A search by volume per atom among crystals that contain selenium

Which of these 13 crystals that contain selenium has a volume per atom of 21.6 Å³, within 0.5 Å³? Each candidate is calculated in turn, with PBEsol in VASP 6.6.1.

Candidates and their known mean atomic mass:

| candidate | structure | mean atomic mass (u) |
|---|---|---|
| LiSbSeS | Cc | 59.93 |
| ZnCd3Se2S2 | Pm | 78.08 |
| GeSn3Se4 | P4/mmm | 93.08 |
| BeSnSeS | P3m1 | 59.69 |
| ZrHfTi2Se8 | Pm | 83.10 |
| MgCd5Te3Se3 | P3m1 | 100.51 |
| ZnGeSeC | I2_12_12_1 | 57.25 |
| Cd2Hg2TeSeS2 | Amm2 | 112.09 |
| In4SeSO4 | P-6m2 | 63.43 |
| NbAg3Se4 | Imm2 | 91.55 |
| InTlSe2 | I4/mcm | 119.29 |
| NbBiSe4 | P-4m2 | 102.96 |
| ZnCdSe2 | R-3m | 83.93 |

The choice rests on earlier results for crystals that contain selenium. In these, the mean atomic mass and the volume per atom mostly rise together.

First candidate: Cd2Hg2TeSeS2, giving 28.2 Å³. The result is above the target. So the next pick is ZrHfTi2Se8, with a lower mean atomic mass of 83.10 u. It gives 21.1 Å³. This crystal matches the target 21.6 Å³. The search stops after two runs.